Finding the pressure that gives In2SeS (Pmn2_1) its wanted lattice parameter a

At which pressure does the lattice parameter a of In2SeS (Pmn2_1) reach 3.983 Å, within 0.005 Å? Calculations with PET-OMat-S in UPET 0.3.1 answer this. Only the settings 0, 2, 4 and 6 GPa are available for a run, and the search stays within them.

At 0 GPa, the first calculation yields 4.092 Å. The current result is too high. Since pressure usually shortens the lattice parameters, the next run moves to 2 GPa, which gives 4.075 Å.

Still not far enough, so the search moves further to 6 GPa, which gives 3.983 Å. The result falls within the tolerance, which completes the search.